Which of 12 crystals that contain indium has a volume per atom of 23.54 Å³ within 0.70 Å³? To answer this, candidates were calculated one after another using PBEsol as implemented in VASP.

Known values of mean atomic mass for the candidates are collected in the table below.

```
candidate    structure  mean atomic mass (u)
AlIn2As2N         P3m1                 70.08
AlInB4P3N3          Cm                 26.67
In4I2BrCl           Cm                103.55
Ga2InAs3        Cmc2_1                 79.84
In3Te3N          P-62m                105.90
Y2InN3            Pmmm                 55.78
ZnInPt            Imma                125.09
LiInCd2Se4       I-42m                 82.81
InAgSe2          P-4m2                 95.16
GaIn3Sb2As2       Fmm2                100.94
InCuO2           P-6m2                 52.59
Al2GaInSe6       P-3m1                 71.23
```

Previous results for crystals that contain indium show a general tendency for the volume per atom to be larger when the mean atomic mass is higher, and candidates were chosen with this in mind.

For InAgSe2, taken first, the result is 27.30 Å³.

As the result exceeds the target, we turned to Ga2InAs3, whose mean atomic mass is lower (79.84 u). The calculated value is 24.37 Å³.

The last two results, connected by a straight line, point to a mean atomic mass of around 75.50 u. Of those remaining, Al2GaInSe6 lies nearest at 71.23 u and yields 23.48 Å³.

Its value matches the target of 23.54 Å³ within the tolerance, so this is the crystal being looked for.